**NaI (rock salt): finding the share of Na replaced by Li that gives a chosen mean nearest-neighbour distance**

Goal: find the share of Na replaced by Li at which NaI (rock salt) has a mean nearest-neighbour distance of 3.1556 Å (±0.0100 Å). All runs used PBEsol in Quantum ESPRESSO. Runs are only available at 0, 25, 75 and 100 %.

First run at 0 %, result 3.2042 Å. The value from the first run, at the edge of the available settings, is too high. That leaves one direction only, and 75 % gives 3.0267 Å. Drawing a straight line through the last two results gives about 21 %. At 25 %, the closest setting, the result is 3.1511 Å. This is within the tolerance, and the search is done.